Finding the biaxial strain in the (001) plane that gives MgZnO2 (Pmn2_1) a target volume per atom

Which biaxial strain in the (001) plane brings the volume per atom of MgZnO2 (Pmn2_1) to 12.201 Å³, within 0.010 Å³? The answer is sought with PET-OMat-S in UPET 0.3.1. Calculations are available only at the following settings: -0.8, 0, +0.8 and +1.6 %.

The first run, at 0 %, gives 12.311 Å³. The value so far is too high. Since stretching a crystal usually gives it more volume, the next run moves to -0.8 %, which gives 12.205 Å³. The search is complete, since the result now meets the target of 12.201 Å³ within the tolerance. It used two runs.